## Finding the share of Ge replaced by Pb that gives GeSiC2 (P3m1) the wanted density

Here we search for the share of Ge replaced by Pb at which the density of GeSiC2 (P3m1) equals 7.31 g/cm³ to within 0.10 g/cm³, using MACE-MPA-0 in MACE 0.3.16. The settings we can compute are limited to 0, 33.3, 66.7 and 100 %.

To begin with, we calculate at 0 % and get 4.50 g/cm³. A first run at the outermost setting gave a value that was too low. The only way to go from there is toward the other end, so we tried 33.3 % next and got 5.60 g/cm³. From a straight line through the two latest points, the target should lie near 85 %. At 100 %, the nearest available setting, we get 7.37 g/cm³. That is inside the tolerance for a target of 7.31 g/cm³, so we stop after three runs.